**Finding the biaxial strain in the (0001) plane at which ZrSiC2 (R3m) reaches a target minimum optical phonon frequency**

Sought: the biaxial strain in the (0001) plane that brings the minimum optical phonon frequency of ZrSiC2 (R3m) to 144.3 cm⁻¹, within 0.8 cm⁻¹. Each run uses PBEsol in VASP. The choice is limited to 0, +1.2, +2.4 and +3.6 %, since calculations are possible at these settings and at no others.

A first run at 0 % yields 128.6 cm⁻¹. The first run used the setting at one end of the range, and its result was too low. Only settings on one side remain, so the next run used +1.2 %, which gave 134.2 cm⁻¹.

A straight line through the last two runs reaches the target at about +3.4 %. The nearest available setting, +3.6 %, gives 144.9 cm⁻¹. That result is within the tolerance, and the search stops after three runs.